The aim is the biaxial strain in the (0001) plane at which GaInS2 (P-6m2) has a volume per atom of 26.35 Å³, to within 0.10 Å³. Calculations use MACE-MPA-0+D3(BJ) in MACE. The choice is limited to 0, +1.5, +3 and +4.5 %, since calculations are possible at these settings and at no others.

The first run, at 0 %, gives 24.29 Å³. It is known that stretching a crystal usually gives it more volume. Because the current value is too low, the next run used +3 % and obtained 25.67 Å³. By a straight line through the last two runs, the target lies at about +4.5 %. Taking the nearest setting, +4.5 %, the result is 26.38 Å³. That result is within the tolerance, and the search stops after three runs.

The table below lists every run described above, in the order in which they were made.

| strain (%) | volume per atom (Å³) |
|---|---|
| 0 | 24.29 |
| 3 | 25.67 |
| 4.5 | 26.38 |